## Finding a crystal with a set work function among films with (001) faces that contain tin

This section searches 14 films with (001) faces that contain tin for a work function of 4.03 eV, within 0.02 eV. Each candidate is calculated in turn with PBE in VASP. Earlier calculations give the mean nearest-neighbour distance for every candidate. They are listed below.

```
candidate        crystal structure                     film  mean nearest-neighbour distance (Å)
Ni3CuSiSn(001)                   –  13 Å, Si at the surface                                2.446
Ni4Si2GeSn(001)                  –  12 Å, Sn at the surface                                2.334
PdSn4(001)                    Ccce                    6.5 Å                                2.669
SnO2(001)                 I4_1/amd                    5.2 Å                                2.090
Al2Ag2Sn(001)                    –  10 Å, Sn at the surface                                2.753
In2Sn(001)                       –  14 Å, Sn at the surface                                3.334
CuAuSn(001)                 I4/mmm                    6.5 Å                                2.744
Sn(001)                     I4/mmm                   10.5 Å                                3.260
NiCu2Sn(001)                  Cmcm                    8.7 Å                                2.591
PtSn4(001)                    Ccce                    6.5 Å                                2.673
Cu4SnSb(001)                     –  12 Å, Sn at the surface                                2.617
Al4Ni3Sn2(001)                   –  12 Å, Sn at the surface                                2.605
BaSn(001)                     Cmcm                    9.4 Å                                3.312
AuSn4(001)                    Ccce                   13.1 Å                                2.838
```

The choice of candidates is guided by earlier results. For films with (001) faces that contain tin, those with a larger mean nearest-neighbour distance mostly have a smaller work function.

The first candidate is Al4Ni3Sn2(001). Its work function comes out as 4.54 eV. This is above the target. The next crystal is Al2Ag2Sn(001), whose mean nearest-neighbour distance of 2.753 Å is larger. It gives 4.11 eV. Too high a value calls for a larger mean nearest-neighbour distance. The next candidate is AuSn4(001), at 2.838 Å. The result is 4.23 eV. The result for AuSn4(001) departs from the expected trend. The mean nearest-neighbour distance does not account for everything. Further candidates follow. Since the value was too high, the next candidate needed a larger mean nearest-neighbour distance. Sn(001), at 3.260 Å, was run and gave 4.03 eV. The tolerance is met. The search ends after four runs.